## Finding a given Debye temperature within crystals of three elements

This search looks for a Debye temperature of 195 K, within 30 K, among 12 crystals of three elements, calculating one candidate at a time with GFN1-xTB in tblite 0.8.0. The table lists the known mean atomic mass of each candidate.

```
candidate  structure  mean atomic mass (u)
Si7SnC8        F-43m                    26
Al8As7P         Pmm2                    48
GaAlAs2       Pmn2_1                    62
In4As3P         Pmm2                    89
NbSi5C6         P3m1                    25
ScGa5N6           R3                    40
Ga3InAs4        P3m1                    78
In5As4P           Cm                    90
Si6GeSn5        P3m1                    70
MgGa2O4         Imma                    33
SiGe3Sn2          Cm                    81
B6AsN5          P31m                    17
```

In earlier results for crystals of three elements, those with a higher mean atomic mass mostly have a lower Debye temperature. The choice of candidate follows this trend.

The first run, on NbSi5C6, yields 767 K. Above the target. Next is Si6GeSn5, whose mean atomic mass is higher at 70 u, giving 236 K. Linear estimate: a mean atomic mass of about 73 u. Nearest remaining candidate: Ga3InAs4, at 78 u, giving 251 K. Contrary to the rule, the result for Ga3InAs4 is further from the target. Other factors besides the mean atomic mass play a part, and the search proceeds. Since the result lies above the target, SiGe3Sn2 comes next, with a higher mean atomic mass of 81 u. Its value is 251 K. A higher mean atomic mass should lower the result, so In4As3P (89 u) follows and gives 187 K. The target is met by In4As3P, at 187 K, after five runs.